At which strain along [001] under uniaxial stress does the volume per atom of SiGeO4 (C2) reach 15.834 Å³, within 0.040 Å³? This is answered here by calculations with PBE in VASP. Keep in mind that runs exist only for -4.5, -3, -1.5 and 0 %, so the answer must be one of these settings.

Run one is made at -4.5 %. It gives 15.476 Å³.
Because stretching a crystal usually gives it more volume, a result that is too low tells us which side to search on. The next run uses -3 % and gives 15.696 Å³.
The last two results, joined by a straight line, reach the target at about -2.1 %. Taking the nearest available setting, -1.5 %, gives 15.912 Å³.
Between -3 % and -1.5 %, two adjacent settings, the computed value passes 15.834 Å³, but neither result is within the tolerance. -1.5 % is the closer one, with 15.912 Å³. Interpolating linearly, the target would be reached at about -2.0 %.